Among 12 crystals of four elements, a crystal is sought whose effective electron mass is 0.372 mₑ, to within 0.030 mₑ. For this purpose the effective electron mass is calculated candidate by candidate with r2SCAN+D3(BJ) using VASP 6.6.1. For each candidate, the minimum direct gap has already been calculated. The values are given below.

```
candidate   structure  minimum direct gap (eV)
ZrHfTiS6           R3                    1.267
SeC2S2N2         Pnma                    2.599
K2Hg3Si2S8         C2                    2.392
NaSrIn3P4       P-43m                    0.716
InB4As2N3          Cm                    1.119
TaGaSe2S2          Pm                    0.410
Pt2SnSe3S3       P3m1                    1.084
Bi2S2ICl       Pmn2_1                    2.316
H4CSN2       P2_12_12                    3.974
Ag2Bi2SO3        Imm2                    0.625
SnH4N2F2         C2/m                    3.883
GaIn3Se3S          Pm                    0.960
```

For crystals of four elements, a larger minimum direct gap has mostly been found to go with a larger effective electron mass in earlier results, and the choice of the next candidate is guided accordingly.

A value of 0.495 mₑ results for Pt2SnSe3S3, the first candidate.

This result is too high, so a crystal with a smaller minimum direct gap is taken next: Ag2Bi2SO3, with a minimum direct gap of 0.625 eV. It gives 0.392 mₑ.

The result lies within the tolerance of the target, so this is the crystal that was looked for, and the search is concluded after two runs.